# Tuning the lattice parameter a of CdF2 (fluorite) by pressure

This experiment determines, with PET-OMAD-S in UPET 0.3.1, the pressure at which CdF2 (fluorite) has a lattice parameter a within 0.01 Å of 5.31 Å. No setting other than 0, 2.5, 5 and 10 GPa can be used in the runs.

At 0 GPa the first result is 5.39 Å. The current result is too high. It is known that pressure usually shortens the lattice parameters, so the search moves to 2.5 GPa, where the value is 5.35 Å. On a linear estimate the target lies at about 5.0 GPa. Of the settings available, 5 GPa is nearest. It gives 5.31 Å. That lies within the tolerance, and no further runs are needed.